Which of 10 crystals that contain arsenic has a minimum direct gap of 1.50 eV, within 0.05 eV? We calculate the minimum direct gap of one candidate at a time with LAK in VASP.

The table below shows the volume per atom of every candidate, taken from earlier calculations.

```
candidate      structure  volume per atom (Å³)
ZnBiAsSe             R3m                31.087
BAs          zinc blende                14.082
Al2GaAs3           I-4m2                23.678
TaRuAs      half-Heusler                17.962
GaIn2AsP2           P3m1                25.842
In4As3P               Cm                29.138
AlInAsP             P3m1                25.028
AlIn3As2P2          Pmm2                26.573
Al2InAsP2           P3m1                23.552
ScAsO4              Cmmm                10.774
```

Among crystals that contain arsenic, a larger volume per atom mostly goes with a smaller minimum direct gap, according to earlier results. The search uses this to pick its next candidate.

The first candidate is In4As3P, and its minimum direct gap comes out at 0.50 eV. The result falls short. The next candidate, Al2InAsP2, has a smaller volume per atom of 23.552 Å³ and yields 1.86 eV. The last two results, joined by a straight line, suggest a volume per atom of about 25.031 Å³. Among those left, AlInAsP (25.028 Å³) fits best. Its result is 1.52 eV. This crystal fits the target, and the search finishes after three runs.